Calculations with PBEsol in VASP determine at which biaxial strain in the (001) plane the volume per atom of SiO2 (C2/c) comes to 11.868 Å³ within 0.020 Å³. The available settings are limited to 0, +0.75, +1.5 and +2.25 %.

A first run at 0 % gives a value of 11.612 Å³. We know that stretching a crystal usually gives it more volume. As the present value is too low, the search continues with +1.5 % and obtains 11.868 Å³. The result meets the target of 11.868 Å³ within the tolerance, so the search stops after two runs.